**Finding the biaxial strain in the (11-20) plane at which Fe2Ni (CdI2 type) reaches a given maximum atomic spin moment**

For Fe2Ni (CdI2 type), a maximum atomic spin moment of 2.45 μB is wanted, with a tolerance of 0.01 μB. The biaxial strain in the (11-20) plane is changed from run to run, and the maximum atomic spin moment is calculated each time with PBEsol in Quantum ESPRESSO 7.5. The choice of settings is limited, since a run can be set up only at -3, -2, -1 and 0 %.

First, the calculation is run at 0 %, giving 2.49 μB. The search was started at an extreme setting, and the result came out too high. Only one direction is left open. With −1 %, the next run yields 2.45 μB. At −1 %, 2.45 μB is obtained, which is close enough to 2.45 μB. In total, two runs were needed.